# Finding the thickness of a film with (11-20) faces that gives WSiC2 (R3m) its target mean nearest-neighbour distance

The question for WSiC2 (R3m) is at which thickness of a film with (11-20) faces its mean nearest-neighbour distance reaches 1.867 Å, within 0.001 Å. We are answering it with PBEsol calculations in the unnamed plane-wave code. For now, the set of settings we can run is limited to 4.6, 6.2, 7.7 and 9.3 Å.

Starting from 7.7 Å, we get 1.887 Å. Too high so far. To see which way the value moves, we ran a second point at 6.2 Å and got 1.876 Å. We are heading the right way and need to go further, so the next run is at 4.6 Å. It comes out at 1.867 Å. That result falls inside the tolerance, which completes the search.